Calculations with HSE06 in VASP were used to find the biaxial strain in its plane at which CuF2 (single layer) has a band gap of 4.58 eV, within 0.01 eV. The crystal structures had been relaxed beforehand with a different method, PBEsol. No setting other than 0, +1, +2 and +4 % is accessible to the calculations.

The initial run at 0 % resulted in 4.86 eV. Starting at the limit of the range, the first run gave too high a value. The remaining settings all lie on one side of it. Of these, +2 % comes next. Its run gives 4.73 eV. A linear estimate from the last two runs places the target near +4.3 %. We used the nearest available setting, +4 %, and obtained 4.58 eV. This lies within the tolerance of the target value. No further runs are needed.